We want to find the strain along [100] under uniaxial stress that brings the transverse strain of ReW2MoSe8 (Pm) to −0.462 %, with a tolerance of 0.060 %, using PBE+D3(BJ) calculations in VASP 6.6.1. Runs are available only at -2.4, -1.2, +1.2 and +2.4 %, and no intermediate settings may be used.

The first run, at +1.2 %, gives −0.320 %.

At this stage the value is too high. It is known that a crystal that is stretched in one direction usually shrinks across it, and so the setting +2.4 % should bring the value closer to the target. The run gives −0.633 %.

The search therefore ends without a setting that satisfies the tolerance. Between the neighbouring settings +1.2 % and +2.4 % the result passes through the target of −0.462 %, but neither run lands close enough to it. The best we can offer is +1.2 %, with −0.320 %. Interpolating linearly between the two results, we would expect to reach the target at about +1.7 %.